Which of these 10 crystals of four elements reaches a mean nearest-neighbour distance of 3.2557 Å, within 0.0500 Å? Candidates are calculated singly with PBEsol in GPAW. The table below lists the mean atomic mass of each candidate, known in advance.

```
candidate  structure  mean atomic mass (u)
Al3NiCuPt       P4mm                  66.4
NbVCN          P-6m2                  42.5
KTi2BiO6      P4/mmm                  44.0
AuAsP2O7          C2                  40.5
BaCaTi2O6       Imm2                  36.9
Al2BSb2As       P3m1                  63.9
K2CaC2O6        R-3m                  21.7
Si5GeSnC        Amm2                  43.0
MgAgHgSn       F-43m                 112.9
CsSnI2Br      P4/mmm                 117.1
```

Earlier results for crystals of four elements show mean atomic mass and mean nearest-neighbour distance mostly rising together: a higher mean atomic mass, a larger mean nearest-neighbour distance. The next candidate is chosen accordingly.

1. Candidate 1 is MgAgHgSn, which gives 3.0153 Å.
2. This is too low, so a crystal with a higher mean atomic mass comes next: CsSnI2Br, with a mean atomic mass of 117.1 u. It gives 3.2307 Å.

The search ends here: this crystal is the one sought, after two runs.